Finding the biaxial strain in the (001) plane that gives PtRu (P4/mmm) a chosen strain normal to the plane

We look for the biaxial strain in the (001) plane at which PtRu (P4/mmm) has a strain normal to the plane of 0.9 %. A result within 0.2 % of this counts as a match. All runs use r2SCAN in GPAW 26.7.0. Only the following settings are open to us for calculations: -1.6, -0.8, +0.8 and +1.6 %. Any answer must come from one of these.

Our first calculation is at +1.6 %, and the result is -1.7 %. The value so far is too low. We know that a crystal that is stretched in a plane usually gets thinner across it, so the next setting should lie on the side this points to. We try +0.8 %, which gives -0.8 %. The last two runs define a straight line, and that line reaches the target near -0.71 %. The closest setting on offer is -0.8 %. It gives 0.9 %. This is close enough to the target of 0.9 %, so the search ends after three runs.